Which thickness of a film with (11-20) faces brings the mean nearest-neighbour distance of SnPbTeS (R3m) to 2.7957 Å within 0.0020 Å? Runs with MACE-MPA-0 in MACE answer this. We can only run the calculations at 4.4, 6.6, 8.8 and 11 Å.

First run: 6.6 Å, giving 2.7748 Å.
Below target. With only one run the direction is unclear, so we test 8.8 Å, which gives 2.7792 Å.
The last step went the right way but not far enough. The next run, at 11 Å, gives 2.7962 Å.
This is within the tolerance, so the search ends.